The task is to identify, among 13 crystals that contain aluminium, a crystal whose minimum direct gap equals 0.75 eV within 0.09 eV. Calculations are performed with r2SCAN+D3(BJ) in GPAW for one candidate at a time. All calculations start from crystal structures that had been relaxed beforehand with PBE.

The following table lists the mean atomic mass of each candidate, which is already known.

```
candidate,structure,mean atomic mass (u)
AlGaIn2O6,P-6m2,42
Al4Ga4As3P5,Cm,48
AlInCu2O4,P-3m1,42
AlGa5As6,C222,69
AlP,R-3m,29
Al2GaAsP2,Imm2,43
GaAlSb2,P3m1,85
AlP,wurtzite,29
AlIn5N6,P3m1,57
Ga3AlN4,Cm,37
K4LiAlF8,C2/m,24
InAlSb2,P3m1,96
AlGa3In4N8,Pm,50
```

Among crystals that contain aluminium, a higher mean atomic mass has in earlier results mostly gone together with a smaller minimum direct gap. The search uses this to decide which candidate to try.

As the first candidate we take Ga3AlN4. Its minimum direct gap comes out at 2.61 eV. The result is above the target, so we continue with AlIn5N6, a candidate with a higher mean atomic mass (57 u), and obtain 0.26 eV. From the last two results on a straight line, the target lies at about 53 u in mean atomic mass. The run on AlGa3In4N8 (50 u) gives 0.74 eV. With this value inside the tolerance, the crystal sought has been found, and the search ends after three runs.